## The biaxial strain in the (001) plane at which Mg3CuO4 (Pm-3m) reaches a target strain normal to the plane

The task: find the biaxial strain in the (001) plane at which Mg3CuO4 (Pm-3m) has a strain normal to the plane of -0.8 %, to within 0.1 %. We compute with PBEsol in GPAW. Only -1, -0.5, +0.5 and +1 % are available as settings for the runs.

We begin with -0.5 %. The result is 0.4 %. The current result is too high. We use the fact that a crystal that is stretched in a plane usually gets thinner across it and choose +1 % as the next setting. This run gives -0.7 %. With this run the target -0.8 % is met within the tolerance. The search is complete after two runs.